# Which of the crystals that contain indium meets a set mean nearest-neighbour distance

Which of 10 crystals that contain indium has a mean nearest-neighbour distance of 2.31 Å, within 0.02 Å? We calculate the mean nearest-neighbour distance one candidate at a time with PBE in VASP. The table below lists the mean atomic mass of each candidate, which is already known.

| candidate | mean atomic mass (u) |
|---|---|
| YGa4InN6 (Cm) | 47 |
| GaIn2As3 (Cmc2_1) | 87 |
| TiAlIn4As5P (Cm) | 78 |
| GaIn5As6 (Cm) | 91 |
| AlInFe2Co4 (R-3m) | 61 |
| Zr4Zn2In2NiPd (Amm2) | 89 |
| In3CoAg2Sn2 (Pm) | 107 |
| InCu2Sb (P4/mmm) | 91 |
| Zr2InMo2Te8 (Imm2) | 116 |
| YInN2 (P4/nmm) | 58 |

For crystals that contain indium, earlier results mostly pair a higher mean atomic mass with a larger mean nearest-neighbour distance. Candidates are picked with this in mind.

The first candidate is AlInFe2Co4, with a mean nearest-neighbour distance of 2.44 Å. Too high. Moving to a lower mean atomic mass, we try YGa4InN6 (47 u) and get 2.01 Å. The linear estimate from the last two results is a mean atomic mass of about 57 u. YInN2, with 58 u, is nearest among those left and gives 2.31 Å. This crystal is the one sought, so the search ends after three runs.